I was looking for one among 11 crystals of space group P-3m1 with a density of 9.481 g/cm³, to within 0.200 g/cm³. Each candidate was calculated in turn in VASP using optB86b-vdW.

Each candidate's mean atomic mass was known in advance and is given here.

<table>
<tr><th>candidate</th><th>mean atomic mass (u)</th></tr>
<tr><td>SiGe2</td><td>58</td></tr>
<tr><td>Al3Pt2</td><td>94</td></tr>
<tr><td>SrZn2Si2</td><td>55</td></tr>
<tr><td>WSeS</td><td>98</td></tr>
<tr><td>ZrHf</td><td>135</td></tr>
<tr><td>TiSnS4</td><td>49</td></tr>
<tr><td>Ga2Ge2Te5</td><td>103</td></tr>
<tr><td>CoCuSn2</td><td>90</td></tr>
<tr><td>Mg3Sb2</td><td>63</td></tr>
<tr><td>SrSi2Sn2</td><td>76</td></tr>
<tr><td>Mg3Bi2</td><td>98</td></tr>
</table>

Among crystals of space group P-3m1, earlier results showed mean atomic mass and density mostly rising together: a higher mean atomic mass usually meant a higher density. This guided the choice.

My first pick was Mg3Bi2, with a result of 5.794 g/cm³.

The result fell short, so the next pick was ZrHf, which has a higher mean atomic mass (135 u). That gave 10.014 g/cm³.

Too high, so I moved to a lower mean atomic mass and tried Ga2Ge2Te5, whose mean atomic mass is 103 u. The result was 6.289 g/cm³.

No untried candidate had a mean atomic mass between 103 u and 135 u, which is where the results and the search rule placed the crystal we were after. I closed the search at that point. The closest value came from ZrHf, at 10.014 g/cm³.